# A wanted Fermi velocity among crystals of the CsCl type

Which of 10 crystals of the CsCl type has a Fermi velocity of 7.579 ×10⁵ m/s, within 0.200 ×10⁵ m/s? We calculate the Fermi velocity with rev-vdW-DF2 in VASP, one candidate at a time. The mean atomic mass of every candidate is already known:

\begin{tabular}{lr}
\hline
candidate & mean atomic mass (u) \\
\hline
RhW & 143.38 \\
LaIn & 126.86 \\
LaAl & 82.95 \\
BiI & 167.94 \\
YCl & 62.18 \\
FePt & 125.46 \\
CoGe & 65.78 \\
FeNi & 57.27 \\
FePd & 81.13 \\
WMo & 139.90 \\
\hline
\end{tabular}

Earlier results on crystals of the CsCl type guide the selection. Where the mean atomic mass is higher, the Fermi velocity is mostly higher as well.

We start with CoGe. Its Fermi velocity comes out as 3.248 ×10⁵ m/s. The result falls short of the target. We move to a higher mean atomic mass and pick RhW (143.38 u), which gives 4.003 ×10⁵ m/s. That is too low, so the next candidate has a higher mean atomic mass: BiI, at 167.94 u. It gives 7.463 ×10⁵ m/s. The value falls within the tolerance, which makes this the crystal the search looks for.